## Matching a target volume per atom within crystals that contain rhodium

The question is which of 12 crystals that contain rhodium has a volume per atom of 11.759 Å³, within 0.200 Å³. The volume per atom is calculated with r2SCAN in VASP 6.6.1, one candidate at a time.

Known mean atomic masses of the candidates:

| candidate | structure | mean atomic mass (u) |
|---|---|---|
| MnNiRhPb | F-43m | 106 |
| GdRh3B | Pm-3m | 95 |
| RhTe2 | Pa-3 | 119 |
| Ga3Rh | Cu3Au type | 78 |
| CuRhO2 | R-3m | 50 |
| PdRh | P4/mmm | 105 |
| Al3Rh5 | Cmmm | 74 |
| NiRh2O4 | spinel | 47 |
| MnRh | CsCl type | 79 |
| CoCuRhIr | P3m1 | 104 |
| RhRu2 | Cmcm | 102 |
| Rh3Ge2Se2 | R-3m | 87 |

Earlier results cover crystals that contain rhodium. Within this group, the volume per atom is mostly larger when the mean atomic mass is higher. This trend guides the next choice. The first calculation is for PdRh. The result is 14.356 Å³. The value lies above the target. So the next candidate should have a lower mean atomic mass. MnRh is chosen, at 79 u. Its result is 13.835 Å³. The last result is too high. A crystal with a lower mean atomic mass is next. This is Al3Rh5, with a mean atomic mass of 74 u. It gives 13.531 Å³. Too high. The next pick is CuRhO2, whose mean atomic mass is lower, at 50 u. It gives 11.755 Å³. This is the crystal looked for. The search concludes.